Locating the share of Ta replaced by Nb at which Ta (bcc) attains a prescribed density

The question here is at which share of Ta replaced by Nb the density of Ta (bcc) reaches 8.4 g/cm³, within 0.4 g/cm³, and calculations with PBE in CP2K are used to answer it. Only the settings 0, 25, 50, 75 and 100 % are open to calculation, which means that the value in question has to be located within this fixed set.

The first run, at 0 %, gives 16.5 g/cm³.

The search began at an end of the available settings, where the result proved too high. With every remaining option on the opposite side, the natural next step was 50 %, and it produced 12.4 g/cm³.

Drawing a straight line through the last two points, one expects the target near 99 %. The run at 100 %, the nearest setting to this, yields 8.4 g/cm³.

The value is within the tolerance, so the search stops at this point.

A complete record of the runs, listed in the order of their execution, is given in the table below.

```
share replaced (%)  density (g/cm³)
0                              16.5
50                             12.4
100                             8.4
```